The aim is to find, by calculation with SevenNet-l3i5+D3(BJ) in SevenNet, the biaxial strain in the (0001) plane for which the density of MoTeS (P-3m1) equals 6.72 g/cm³ within 0.01 g/cm³. Calculations are available at -0.8, 0, +0.8 and +1.6 % and at no other settings.

At 0 %, the starting point, the result is 6.78 g/cm³. So far the result is too high. It is known that stretching a crystal usually lowers its density, and this points the search toward +0.8 %. The value there is 6.72 g/cm³. Since this falls within the tolerance, the search is complete.